SrTi2PbO6 (Pmm2) and its mean nearest-neighbour distance: a scan of biaxial strain in the (100) plane

The mean nearest-neighbour distance of SrTi2PbO6 (Pmm2) is calculated at several values of biaxial strain in the (100) plane with PBEsol in GPAW 26.7.0, until it reaches 2.0243 Å to within 0.0004 Å. Runs can be carried out at 0, +0.8, +1.6 and +2.4 %, and nowhere in between.

The first run, at 0 %, gives 2.0271 Å.

A value above the target from the first run, taken at an end of the range, leaves only one direction open. Next in that direction is +1.6 %, with a result of 2.0213 Å.

A linear estimate from the last two runs puts the target at roughly +0.77 %. The closest setting available is +0.8 %, and it gives 2.0242 Å.

The result is within the tolerance, and no further runs are needed.